My aim was to find a crystal among 11 crystals of three elements with a volume per atom of 13.029 Å³, allowing a deviation of 0.600 Å³. Each candidate was calculated separately with PBE+D3 in CP2K 2026.2. The candidates and their known mean atomic mass are given in the following table.

```
candidate                  mean atomic mass (u)
AlB5As6 (P-62m)                            44.2
HgCdSe2 (P3m1)                            117.7
SrSnO3 (cubic perovskite)                  50.9
In5Sb4P (R3m)                             109.2
GaCuF4 (Cmmm)                              34.9
NaAgO (P4/mmm)                             49.0
SiSnC2 (P6_3mc)                            42.7
La5SbN4 (C2/m)                             87.2
Al2TeSe (R3m)                              65.1
CaCdCl4 (C2/m)                             49.0
Si2Ge3C (Imm2)                             47.7
```

My choice was guided by a trend in earlier results for crystals of three elements: those with a higher mean atomic mass mostly also have a larger volume per atom.

1. I started with SrSnO3, which gave 13.983 Å³.
2. The value was too high. I therefore picked NaAgO, with a lower mean atomic mass of 49.0 u, and got 14.810 Å³.
3. For NaAgO, the value went in the wrong direction, which shows that the mean atomic mass alone does not decide the result. I kept on with the search. Since the result was above the target, I moved to a lower mean atomic mass and tried SiSnC2 (42.7 u), which gave 13.314 Å³.

The calculation for SiSnC2 gave 13.314 Å³, which is close enough to 13.029 Å³. In total I needed three runs.